Our question is simple to state: what share of Ti replaced by Si brings the lattice parameter c of BaTiO3 (R3m) to 6.9335 Å, to within 0.0030 Å? Calculations with PBEsol in the unnamed plane-wave code will tell us. Runs are available at 0, 7.14, 11.11 and 25 % and at no other settings.

A first calculation at 11.11 % yields 6.9396 Å.

Since the value is too high and one run gives no direction, we probe at 25 %. This gives 7.0340 Å.

The last step took us further from the target, so we try 0 %, on the other side. It gives 6.9249 Å.

With the target between the runs at 0 % and 11.11 %, the natural next step is 7.14 %. There we obtain 6.9316 Å.

That is within the tolerance, and no further runs are needed.

Exactly 6.9335 Å would come at roughly 8.08 %, as interpolation between the runs shows.